Biaxial strain in the (110) plane as a control on the minimum optical phonon frequency of HfO2 (P4_2/nmc)

The aim here is to find the biaxial strain in the (110) plane at which HfO2 (P4_2/nmc) attains a minimum optical phonon frequency of 108.11 cm⁻¹, to within 0.70 cm⁻¹. The minimum optical phonon frequency is computed with PBEsol in Quantum ESPRESSO 7.5. It should be kept in mind that the calculations were restricted to -2, -1, 0 and +1 %.

Starting at 0 %, the result is 101.84 cm⁻¹. This is too low, and a single run does not show which way to go, so a second run is made at -1 %. It gives 108.42 cm⁻¹. With the result now inside the tolerance, the search ends. It required two runs in all.